This section finds, by r2SCAN calculations in VASP 6.6.1, the strain along [001] under uniaxial stress at which the density of Pd2TeSeS2 (Pc) comes within 0.01 g/cm³ of 5.62 g/cm³. Calculations are available only at 0, +1.2, +2.4 and +3.6 %.

Run 1: +2.4 %, result 5.67 g/cm³. The result is too high. The next setting, +3.6 %, was taken on the side indicated by the fact that stretching a crystal usually lowers its density. It gave 5.62 g/cm³. This meets the target within the tolerance. No further runs were made.